The aim here is to identify, among 9 crystals of space group P4/nmm that contain phosphorus, a crystal whose maximum zone-centre phonon frequency without LO shift equals 362 cm⁻¹ within 6 cm⁻¹. Candidates are calculated one after another with SevenNet-0 in SevenNet. The table below lists the mean nearest-neighbour distance of each candidate, taken from earlier calculations.

```
candidate  mean nearest-neighbour distance (Å)
ZrCoP2                                   2.442
YAlPt2P                                  2.618
ZrIrP2                                   2.565
ZrPdP2                                   2.605
BaCdPF                                   2.708
ZrPtP2                                   2.609
La2PN                                    2.527
Sb2POF                                   2.467
LaCrPO                                   2.426
```

Earlier results for crystals of space group P4/nmm that contain phosphorus show that those with a larger mean nearest-neighbour distance mostly have a lower maximum zone-centre phonon frequency without LO shift, and this guides the choice of candidates. La2PN is calculated first and gives 463 cm⁻¹. This result is too high, so a crystal with a larger mean nearest-neighbour distance is taken next: YAlPt2P, with a mean nearest-neighbour distance of 2.618 Å. It gives 310 cm⁻¹. A linear estimate from the last two results suggests a mean nearest-neighbour distance of roughly 2.587 Å. Among the candidates left, ZrPdP2 (2.605 Å) is nearest, and its calculation yields 279 cm⁻¹. Against the expected tendency, ZrPdP2 lies further from the target than before. The mean nearest-neighbour distance evidently does not determine the outcome on its own, and the search proceeds. Since the value falls short of the target, the next candidate should have a smaller mean nearest-neighbour distance. The choice falls on ZrIrP2 (2.565 Å), which gives 361 cm⁻¹. Accordingly, this is the crystal that was looked for, and no further candidates need be examined.